# Search over shear strain between [11-20] and [1-100] for a set mean nearest-neighbour distance in SnS2 (CdI2 type)

vdW-DF-C09 calculations in SIESTA are used to find the shear strain between [11-20] and [1-100] that gives SnS2 (CdI2 type) a mean nearest-neighbour distance of 2.582 Å. A result within 0.001 Å counts as a match. No setting other than 0, +1.5, +3 and +4.5 % is open for a run.

The first run, at 0 %, gives 2.610 Å. The first run sat at the edge of the available settings. It came out too high. Settings on only one side are left to try. The run with +1.5 % gives 2.600 Å. The last two points, joined by a straight line, meet the target at about +4.2 %. The closest setting on offer is +4.5 %. There the value is 2.582 Å. This lies close enough to the target of 2.582 Å. The search stops after three runs.